**Screening films with (001) faces for a target electron affinity**

Which of 12 films with (001) faces has an electron affinity of 3.80 eV, to within 0.20 eV? Each candidate is calculated in turn with PBE+D3(BJ) in CP2K. Structural relaxation was carried out separately, with PBEsol, before these values were calculated.

Earlier calculations give the following band gap for the candidates:

| candidate | crystal structure | film | band gap (eV) |
|---|---|---|---|
| Sr4H7Cl(001) | – | 14 Å, Cl at the surface | 3.25 |
| Sn(001) | diamond | 13.1 Å, H-capped | 0.47 |
| Al2O3(001) | C2/m | 16.4 Å | 2.88 |
| LiAgF4(001) | P2_1/c | 4.0 Å | 1.68 |
| Sr4H7F(001) | – | 14 Å, F at the surface | 3.14 |
| Mg3Zn2O5(001) | Immm | 22.5 Å | 1.40 |
| SiGeO4(001) | P2_1 | 21.1 Å | 2.86 |
| SrH2(001) | – | 14 Å, H at the surface | 3.02 |
| Sr4H7Br(001) | – | 14 Å, Br at the surface | 3.27 |
| Ge3Sn(001) | C2/m | 7.2 Å, H-capped | 1.07 |
| LuGaO3(001) | C2/m | 17.9 Å | 1.70 |
| Cd2P3I(001) | C2/c | 3.7 Å | 1.30 |

Among films with (001) faces, a larger band gap has mostly gone with a smaller electron affinity in earlier results. The search uses this to pick the next candidate.

First, LiAgF4(001) is calculated: 6.77 eV. The result exceeds the target, so a crystal with a larger band gap is needed. Sr4H7Br(001), with 3.27 eV, gives 2.64 eV. On a linear estimate, the target corresponds to a band gap near 2.82 eV. Among the remaining crystals SiGeO4(001) is closest, at 2.86 eV, and its result is 5.16 eV. As the result is too high, the search moves to a larger band gap, choosing Sr4H7F(001) (3.14 eV). This gives 0.99 eV. A linear estimate from the last two results points to a band gap of roughly 2.95 eV. The closest remaining candidate is SrH2(001), at 3.02 eV, which gives 1.18 eV. Since this lies below the target, the next candidate is Al2O3(001), with a smaller band gap of 2.88 eV. It gives 3.89 eV. This crystal is therefore the one that was looked for, and no further candidates need checking.